# Screening crystals that contain nitrogen for a chosen minimum direct gap

Goal: find, among 10 crystals that contain nitrogen, one with a minimum direct gap of 2.216 eV (±0.090 eV). Each candidate is calculated in turn with WC in GPAW. The crystal structures used here were relaxed with PBEsol first.

Known mean atomic mass of each candidate:

<table>
<tr><th>candidate</th><th>structure</th><th>mean atomic mass (u)</th></tr>
<tr><td>Ge3N4</td><td>P31c</td><td>39.1</td></tr>
<tr><td>ZnGeN2</td><td>Pna2_1</td><td>41.5</td></tr>
<tr><td>Al3InN4</td><td>Pm-3m</td><td>31.5</td></tr>
<tr><td>ScInN2</td><td>P4/mmm</td><td>46.9</td></tr>
<tr><td>ZrSi3Ge2N8</td><td>C2</td><td>30.9</td></tr>
<tr><td>YAl2GaN4</td><td>Pm</td><td>33.6</td></tr>
<tr><td>Al2GaN3</td><td>P3m1</td><td>27.6</td></tr>
<tr><td>ScAl2GaN4</td><td>Pm</td><td>28.1</td></tr>
<tr><td>SiGeSnN4</td><td>Cm</td><td>39.4</td></tr>
<tr><td>YAl2InN4</td><td>C2/m</td><td>39.2</td></tr>
</table>

For crystals that contain nitrogen, previous calculations show mean atomic mass and minimum direct gap mostly moving in opposite directions: a higher mean atomic mass, a smaller minimum direct gap. The choice follows from that.

1. Al2GaN3 goes first and gives a minimum direct gap of 3.038 eV.
2. Since the value is too high, the next candidate is YAl2GaN4, whose mean atomic mass is higher (33.6 u). Result: 2.686 eV.
3. A linear estimate from the last two points gives a mean atomic mass of about 41.6 u. ZnGeN2 (41.5 u) is nearest and gives 1.855 eV.
4. Joining the last two results by a straight line, the target falls at a mean atomic mass of about 38.1 u. Next is Ge3N4, at 39.1 u: 2.231 eV.

This crystal fits, so the search stops.